The task is to find which of 12 sheets that contain sulfur has a minimum direct gap of 1.563 eV, within 0.050 eV. The minimum direct gap is calculated for one candidate at a time, with PBE+D3(BJ) in the unnamed code.

For each candidate, the mean nearest-neighbour distance is known from previous calculations. The table collects these values.

| candidate | form | mean nearest-neighbour distance (Å) |
|---|---|---|
| ZrSeS | 2 layers | 2.60 |
| WS2 | turned 180°, S over S | 2.41 |
| In4TeSeS2 | 2 layers | 2.60 |
| W2TeS3 | 2 layers | 2.46 |
| InBi2SbTe4S2 | 2 layers | 2.88 |
| Sb4Se3S3 | 2 layers | 2.72 |
| WMoS4 | 2 layers | 2.40 |
| MoSeS | single layer | 2.44 |
| Au2SO4 | 2 layers | 1.66 |
| ZrHf2S6 | single layer | 2.55 |
| AlGa2In3Se3S3 | 2 layers | 2.49 |
| Bi4SeS5 | 2 layers | 2.79 |

Earlier results cover sheets that contain sulfur. In them, a smaller minimum direct gap usually accompanies a larger mean nearest-neighbour distance. That trend guides which candidate comes next.

The first candidate is AlGa2In3Se3S3. Its minimum direct gap comes out at 1.180 eV.

That is too low. The next candidate has a smaller mean nearest-neighbour distance. It is WMoS4, with a mean nearest-neighbour distance of 2.40 Å. It gives 1.668 eV.

Linear estimate: the target lies at a mean nearest-neighbour distance of about 2.42 Å. Among those left, WS2 is closest, with 2.41 Å. It gives 1.930 eV.

The value for WS2 lies further off than before. Other things besides the mean nearest-neighbour distance matter. The search proceeds. Since the result is too high, W2TeS3 is chosen next for its larger mean nearest-neighbour distance of 2.46 Å, and it gives 0.769 eV.

This lies below the target. The search moves to a smaller mean nearest-neighbour distance. The candidate is MoSeS (2.44 Å), and it gives 1.593 eV.

This is the crystal sought. The search is complete.